# Looking through crystals that contain arsenic for a set value of band gap

Using G0W0@PBEsol in VASP, we go through 11 crystals that contain arsenic one at a time, looking for a band gap of 2.244 eV within 0.050 eV. Before these calculations, the crystal structures were relaxed with a different method, PBE. The table below gives the mean atomic mass of each candidate, which is known beforehand.

| candidate | mean atomic mass (u) |
|---|---|
| GaAlAs2 (R3m) | 62 |
| Al4As3P (Amm2) | 45 |
| AlGa2As2P (I-4m2) | 58 |
| Al2AsP (P3m1) | 40 |
| GaAlAs2 (P3m1) | 62 |
| RuAs2 (Pnnm) | 84 |
| AlGa2As2P (Imm2) | 58 |
| BaZnAsF (P4/nmm) | 74 |
| GaIn2AsP2 (Imm2) | 73 |
| NaMgAs (P6_3/mmc) | 41 |
| FeAs2 (Pnnm) | 69 |

We can use a trend from earlier results. For crystals that contain arsenic, the band gap is mostly smaller where the mean atomic mass is higher.

Starting with AlGa2As2P (Imm2), we get 1.893 eV. Below the target, so we choose Al4As3P, whose mean atomic mass of 45 u is lower, and obtain 1.899 eV. Too low, so we move to a lower mean atomic mass and try Al2AsP (40 u), which gives 2.257 eV. That matches 2.244 eV within the tolerance, so this crystal is our answer.